Search over share of Si replaced by Ge for a target lattice parameter c in SiO2 (rutile)

For SiO2 (rutile), we vary the share of Si replaced by Ge until the lattice parameter c matches 2.8564 Å within 0.0100 Å. All runs use SevenNet-0 in SevenNet. The available settings are limited to 0, 25, 50, 75 and 100 %.

Our starting point is 25 %, with a result of 2.7504 Å. Since one run alone does not reveal the direction and the value is too low, we try 75 % next and obtain 2.8580 Å. This value is within the tolerance, which ends the search. Interpolating between the runs, we estimate that exactly 2.8564 Å is reached at about 74.3 %.